The band gap of HfSnO4 (P2/c) is to reach 4.97 eV within 0.01 eV. The biaxial strain in the (010) plane needed is found by calculations with HSE06@PBE in GPAW. Geometries come from a relaxation with PBE. Calculations can be run at -3.6, -2.4, -1.2 and 0 % and at no other settings.

Run 1 at 0 %: 4.89 eV.

With the value from the extreme setting too low, the search moves inward to −2.4 %, which gives 5.02 eV.

A straight line through the last two runs reaches the target at about −1.5 %. The nearest available setting, −1.2 %, gives 4.97 eV.

That matches 4.97 eV within tolerance, and the search stops here, after three runs.